Search over pressure for a specified lattice parameter b of Al3InAs4 (P2/m)

At what pressure does Al3InAs4 (P2/m) have a lattice parameter b of 3.6892 Å, within 0.0050 Å? This is determined by calculation, using PET-OMAD-S in UPET. Calculations can only be run at the following settings: 0, 2.5, 5 and 7.5 GPa.

At 5 GPa the result is 3.7216 Å. With the current result too high, the search moves to 7.5 GPa, because pressure usually shortens the lattice parameters. The new value is 3.6922 Å. This is within tolerance of the target, so the search ends after two runs.